Matching a target band gap within crystals of space group R-3

This brief looks among 8 crystals of space group R-3 for one with a band gap of 2.947 eV, with a tolerance of 0.100 eV. Runs use r2SCAN in VASP 6.6.1, one candidate at a time.

Earlier calculations give the mean nearest-neighbour distance of each candidate:

```
candidate,mean nearest-neighbour distance (Å)
NaLa2FeO6,2.00
BaBiO3,2.27
ZnCdC2O6,1.47
ZrMnO3,2.06
VAuO3,1.88
La2MgGeO6,2.02
CuAg4AuSn6,2.75
Lu4Ti3O12,1.99
```

For crystals of space group R-3, earlier results show mean nearest-neighbour distance and band gap mostly moving in opposite directions: a larger mean nearest-neighbour distance usually means a smaller band gap. I pick candidates accordingly. The search begins with La2MgGeO6, with a band gap of 4.924 eV. That is too high, so I turn to a crystal with a larger mean nearest-neighbour distance: BaBiO3, at 2.27 Å. It gives 0.333 eV. From a straight line through the two latest results, the target lies near a mean nearest-neighbour distance of 2.13 Å. ZrMnO3, with 2.06 Å, is closest and gives 2.910 eV. This is the crystal I was looking for, so the search ends here.